Finding the biaxial strain in the (0001) plane that gives Rh2Ir (CdI2 type) the wanted Fermi velocity

At which biaxial strain in the (0001) plane does the Fermi velocity of Rh2Ir (CdI2 type) come to 5.316 ×10⁵ m/s, within 0.008 ×10⁵ m/s? We answer this with optB88-vdW calculations in VASP 6.6.1. The crystal structures used here had been relaxed beforehand with PBE. Calculations are only available at the following settings: -2.4, -1.6, -0.8 and 0 %.

Our first run is at 0 % and gives 5.146 ×10⁵ m/s. A first run at the outermost setting gave a value that was too low. The only way to go from there is toward the other end, so we tried -0.8 % next and got 5.211 ×10⁵ m/s. Drawing a straight line through the last two results puts the target at about -2.09 %. We run at -2.4 %, the closest setting available, and get 5.312 ×10⁵ m/s. That is inside the tolerance for a target of 5.316 ×10⁵ m/s, so we stop after three runs.